# A search of crystals of space group P4/nbm for a specified volume per atom

Among 8 crystals of space group P4/nbm, one is sought whose volume per atom equals 18.4 Å³ within 0.3 Å³. The candidates are calculated one after the other with PBE in VASP.

For each candidate, the already known mean atomic mass is listed below.

| candidate | mean atomic mass (u) |
|---|---|
| Cd4Se | 106 |
| Zr4Sb | 97 |
| Al4Co | 33 |
| CaGeH4 | 19 |
| GeP4 | 39 |
| Hf4Si | 148 |
| TaAl4 | 58 |
| In4Ru | 112 |

Among crystals of space group P4/nbm, a higher mean atomic mass has in earlier results mostly gone with a larger volume per atom, and the search is guided accordingly.

The first crystal calculated is In4Ru, with a result of 25.2 Å³. The value is too high. Taking GeP4 next, whose mean atomic mass is 39 u and thus lower, gives 18.0 Å³. The result lies below the target. The next choice is therefore TaAl4, whose mean atomic mass of 58 u is higher. Its result is 18.5 Å³. This crystal is therefore the one sought, and the search ends.